The question is at which biaxial strain in the (0001) plane the in-plane stress of RbBrO3 (R3m) reaches -0.4 GPa, within 0.1 GPa. I answer it with WC calculations in GPAW. The protocol allows runs at -1, -0.5, +0.5 and +1 % and at no other settings.

The first run, at +1 %, gives 0.4 GPa. So far the value is too high. It is known that more stretching needs more tensile stress. I therefore choose +0.5 % as the next setting and obtain 0.2 GPa. The linear estimate from the last two runs is about -1.00 %. The closest setting is -1 %. It gives -0.5 GPa. This is close enough to -0.4 GPa, so no further run is needed.